Finding the biaxial strain in the (0001) plane that gives GaSe (R3m) the wanted density

For GaSe (R3m) I looked for the biaxial strain in the (0001) plane that gives a density of 5.14 g/cm³, accepting a deviation of up to 0.02 g/cm³. The calculations were done with PBE+D3(BJ) in GPAW 26.7.0. Only the following settings can be run: -3, -1.5, 0, +1.5 and +3 %.

The first run, at 0 %, gives 5.03 g/cm³. Status: the value is too low. From physics, stretching a crystal usually lowers its density. I therefore ran -1.5 % next, which returned 5.14 g/cm³. This is close enough to the target of 5.14 g/cm³, and the search ends after two runs.